Among 12 crystals of two elements, we look for a volume per atom of 11.790 Å³ with a tolerance of 0.600 Å³. The volume per atom of each candidate is calculated with PBE+D3(BJ)-ATM in the unnamed plane-wave code, one at a time. For every candidate, the mean atomic mass is already known. It is listed in the table below.

```
candidate           mean atomic mass (u)
AlAs (wurtzite)                     51.0
NbN (WC type)                       53.5
GaN (wurtzite)                      41.9
AlN (P6_3/mmc)                      20.5
BN (wurtzite)                       12.4
WO2 (P4_2/mnm)                      71.9
GaN (P6_3/mmc)                      41.9
AlSb (zinc blende)                  74.4
AlN (zinc blende)                   20.5
SiC (I-4m2)                         20.0
PtTe2 (CdI2 type)                  150.1
VSe (Cmcm)                          65.0
```

Among crystals of two elements, a higher mean atomic mass mostly goes with a larger volume per atom, as earlier results show. We use this to choose among the candidates.

We start with AlAs, which gives 22.789 Å³. The result is above the target. The next choice is a crystal with a lower mean atomic mass: BN, at 12.4 u. It gives 5.895 Å³. The result is below the target. The next choice is a crystal with a higher mean atomic mass: GaN (wurtzite), at 41.9 u. It gives 11.552 Å³. This matches the target of 11.790 Å³ within the tolerance, so this crystal is the one we are looking for.